**Crystals that contain tin: search for a crystal with the required band gap**

This record covers a search among 8 crystals that contain tin for a band gap of 1.013 eV within 0.070 eV. The band gap of each candidate was calculated individually, using HSE06 in VASP. The structures were not relaxed in these runs. They had been relaxed earlier with r2SCAN.

The mean atomic mass was known for each candidate in advance:

| candidate | structure | mean atomic mass (u) |
|---|---|---|
| In2CdSnAsP3 | Cm | 78.6 |
| Ge2SnO6 | C222 | 40.0 |
| Cd2SnO4 | Imma | 58.2 |
| SnPb2Te2Se | Cm | 144.5 |
| Cs2GeSnBr6 | P4/mmm | 93.7 |
| Si5Sn3Pb6 | R3m | 124.3 |
| SrAlSnH | P3m1 | 58.6 |
| Cd2GeSnAsP3 | Pc | 73.0 |

Among crystals that contain tin, earlier data showed mean atomic mass and band gap mostly moving in opposite directions: a higher mean atomic mass usually meant a smaller band gap. Candidates were picked accordingly.

A first calculation for Cd2SnO4 returned 1.866 eV. To bring the value down, a higher mean atomic mass was needed. In2CdSnAsP3, at 78.6 u, was calculated and returned 1.025 eV. This crystal matched the requirement, and the search ended after two runs.